Goal: the pressure where KI (rock salt)'s volume per atom comes to 40.01 Å³, within 0.40 Å³. Calculations are done with PET-OMAD-S in UPET 0.3.1. Runs are possible only at 0, 1, 2, 3 and 4 GPa.

The first run is at 0 GPa. It gives 42.99 Å³.

At this point the value is too high. The next setting follows from a known fact: pressure lowers the volume per atom. So we take 2 GPa. This gives 37.84 Å³.

A straight line through the last two runs reaches the target at about 1.2 GPa. The nearest available setting is 1 GPa. It gives 39.95 Å³.

This meets the target 40.01 Å³. No further runs are needed.

The runs are collected in the following table, in the order they were made.

```
pressure (GPa)	volume per atom (Å³)
0	42.99
2	37.84
1	39.95
```